Which biaxial strain in the (001) plane puts the in-plane stress of TaNb3VN5 (Cm) at −7.610 GPa, allowing 1.000 GPa either way? Runs with PBEsol in VASP 6.6.1 provide the answer. Runs were possible at a fixed set of values, namely -2, -1, +1 and +2 %.

The search begins at +2 %, which gives 13.107 GPa.

A known effect guides the next step: more stretching needs more tensile stress. The value so far is too high. So the search moves to +1 %. That run gives 6.859 GPa.

Drawing a straight line through the last two results points to about −1.3 %. The closest setting we can use is −1 %. It gives −7.482 GPa.

That is within the tolerance, so the search ends here.